At which pressure does the density of SnPb4Se2S3 (I4/mmm) come to 7.9 g/cm³, within 0.1 g/cm³? Runs with AM05 in VASP were made to find out. Runs were possible only at the following settings: 0, 1, 2 and 4 GPa.

The search began at 1 GPa, which gave 7.6 g/cm³. The result up to this point was too low, and pressure raises the density. The search therefore went on with 2 GPa, which gave 7.7 g/cm³. A linear estimate from the last two runs put the target at about 4.0 GPa. The run was made at 4 GPa, the nearest available, and gave 8.0 g/cm³. This was close enough to 7.9 g/cm³, and the search was closed after three runs.